**Setting the volume per atom of Ta4Nb3C7 (R3m) by varying the biaxial strain in the (0001) plane**

The aim is the biaxial strain in the (0001) plane at which Ta4Nb3C7 (R3m) has a volume per atom of 10.843 Å³, to within 0.030 Å³. Calculations use PBEsol in VASP 6.6.1. The choice is limited to -2, -1, 0, +1 and +2 %, since calculations are possible at these settings and at no others.

A first run at +1 % yields 11.123 Å³. It is known that stretching a crystal usually gives it more volume. Because the current value is too high, the next run used 0 % and obtained 10.983 Å³. A linear estimate puts the target at roughly −1.0 %, so the next run is at −1 %, the closest setting. It gives 10.843 Å³. That result is within the tolerance, and the search stops after three runs.